Target: a mean nearest-neighbour distance of 2.9606 Å, within 0.0300 Å, from a pool of 8 crystals with the zinc-blende structure that contain selenium. Each run covers one candidate, using rev-vdW-DF2 in VASP 6.6.1. The candidates and their known mean atomic masses are as follows.

\begin{tabular}{lr}
\hline
candidate & mean atomic mass (u) \\
\hline
CuSe & 71.3 \\
NiSe & 68.8 \\
PbSe & 143.1 \\
GeSe & 75.8 \\
CdSe & 95.7 \\
SnSe & 98.8 \\
BeSe & 44.0 \\
FeSe & 67.4 \\
\hline
\end{tabular}

Earlier results for crystals with the zinc-blende structure that contain selenium show that those with a higher mean atomic mass mostly have a larger mean nearest-neighbour distance. This guides the choice of candidates.

For CdSe, the first candidate, the result is 2.6645 Å.

The value lies below the target. Next is PbSe, whose mean atomic mass of 143.1 u is higher, and it gives 2.9647 Å.

This crystal is the one sought, so the search ends after two runs.